# Finding a target electron affinity for MgZnSeS (P3m1) by varying the thickness of a film with (11-20) faces

Our question is simple to state: what thickness of a film with (11-20) faces brings the electron affinity of MgZnSeS (P3m1) to 3.212 eV, to within 0.020 eV? Calculations with PBEsol+D3(BJ) in GPAW will tell us. The geometry of each crystal comes from an earlier relaxation with PBE, a separate method. Runs are available at 4.1, 6.1, 8.1 and 10.1 Å and at no other settings.

Starting at 8.1 Å, the calculation returns 3.679 eV.

The value is above the target, but a single run does not show the direction. A second run at 4.1 Å gives 3.220 eV. This is within the tolerance of the target, so the search ends here after two runs.